Finding a crystal with a chosen mean nearest-neighbour distance among crystals that contain silicon

Which of 15 crystals that contain silicon has a mean nearest-neighbour distance of 1.98 Å, within 0.03 Å? I calculate the mean nearest-neighbour distance candidate by candidate with r2SCAN+rVV10 in the unnamed code. For every candidate I already have the mean atomic mass:

| candidate | mean atomic mass (u) |
|---|---|
| Ni2Si (P-62m) | 48.49 |
| Hf6Co3NiSi6 (Cm) | 92.18 |
| TiSi (Cmmm) | 37.98 |
| ZrNiSi2Ge2 (C2) | 58.56 |
| Al4Si4Te3S (Pm) | 52.93 |
| CdSiO3 (R-3) | 37.70 |
| SiGeO4 (I4_1md) | 27.45 |
| CoNiPdIrSi8 (R3m) | 53.41 |
| SiGe (wurtzite) | 50.36 |
| Si4Ge4Sn3C3 (R3m) | 56.79 |
| ZrSiC2 (Cm) | 35.83 |
| SiPbS4 (P-4m2) | 60.59 |
| LiIr2Si (Heusler) | 104.87 |
| Co2NiRuSi8 (Pmmm) | 41.86 |
| HfNiSi4 (R-3m) | 58.25 |

For crystals that contain silicon, earlier results show the mean atomic mass and the mean nearest-neighbour distance mostly rising together: a higher mean atomic mass, a larger mean nearest-neighbour distance. I choose the candidates with this in mind.

Run 1: SiPbS4, with a mean nearest-neighbour distance of 2.33 Å.

The value is above the target. I move to ZrSiC2, whose mean atomic mass is lower (35.83 u), and obtain 1.96 Å.

This crystal is the one I was looking for, so the search ends here.